Which pressure gives AlH3 (R-3c) a change in volume per atom of -3.78 %, within 0.40 %, is the question here, and calculations with PBEsol in Quantum ESPRESSO 7.5 settle it. Runs are available at 1.5, 3, 4.5 and 6 GPa and at no other settings.

Starting at 6 GPa, we find -11.44 %.
Because the opening run already sits at the end of the range and falls short of the target, the search can only continue in one direction. The next run uses 3 GPa and yields -6.73 %.
A linear estimate places the target at about 1.1 GPa. Taking the nearest available setting, 1.5 GPa, we obtain -3.73 %.
This is within the tolerance of the target value, so the search ends.